For TiSi6C7 (R3m), the strain along [0001] under uniaxial stress that gives an effective hole mass of 0.792 mₑ, within 0.005 mₑ, is sought with rSCAN calculations in VASP. Structures were relaxed beforehand with PBEsol. The search is limited to runs at -1.5, -0.75, 0, +0.75 and +1.5 %.

Starting at 0 % gives 0.779 mₑ. The value falls short of the target, and the right direction is not yet clear. At +0.75 %, the result is 0.772 mₑ. The last two runs, joined by a straight line, point to about -1.39 %. -1.5 % is the closest available and gives 2.612 mₑ. One side of the target is at -1.5 %, the other at 0 %. The run at -0.75 %, between them, gives 0.791 mₑ. This is within tolerance of the target, 0.792 mₑ, and the search ends after four runs.